## Si3Ge3N8 (R3): matching a target mean nearest-neighbour distance by varying the biaxial strain in the (0001) plane

We searched for the biaxial strain in the (0001) plane that gave Si3Ge3N8 (R3) a mean nearest-neighbour distance of 1.7534 Å, within 0.0010 Å. The calculations used PET-MAD-S 1.6 in UPET. We could run the calculations at -1.6, -0.8, 0, +0.8 and +1.6 % and at no other settings.

A first run at -1.6 % came out at 1.7461 Å. The current value was too low. The next step followed from the fact that stretching a crystal usually moves its atoms apart. We chose 0 %. It gave 1.7604 Å. Fitting a straight line to the last two points gave about -0.78 %. At -0.8 %, the nearest available setting, the value was 1.7533 Å. This lay within the tolerance of the target, so we stopped.